**Screening crystals of two elements for a prescribed minimum direct gap**

The question to be answered is which of 14 crystals of two elements has a minimum direct gap of 0.93 eV, within 0.20 eV. The minimum direct gap is calculated for one candidate at a time with PBEsol in GPAW. All structures used here had been relaxed beforehand, with r2SCAN.

Values of mean atomic mass, already available for all candidates, are listed here.

```
candidate     structure  mean atomic mass (u)
Si3P4             P-43m                  29.7
Li2Te      antifluorite                  47.2
BeO            wurtzite                  12.5
AgI         zinc blende                 117.4
WSe3             P4/ncc                 105.2
Ge7C5                R3                  47.4
SrC2             I4/mmm                  37.2
Nb2O5              C2/m                  38.0
CuI         zinc blende                  95.2
SnO2           I4_1/amd                  50.2
CaCl2            rutile                  37.0
GeC5               P3m1                  22.1
Sn3P4             P-43m                  68.6
GeS2              I-42d                  45.6
```

For crystals of two elements, earlier results indicate that the minimum direct gap is mostly smaller where the mean atomic mass is higher. This trend is used in choosing the next candidate. The first candidate is Li2Te, and its minimum direct gap is found to be 3.11 eV. As the result is too high, CuI is taken next, its mean atomic mass of 95.2 u being higher. The calculation gives 0.76 eV. The search is concluded here, as this crystal gives the required value.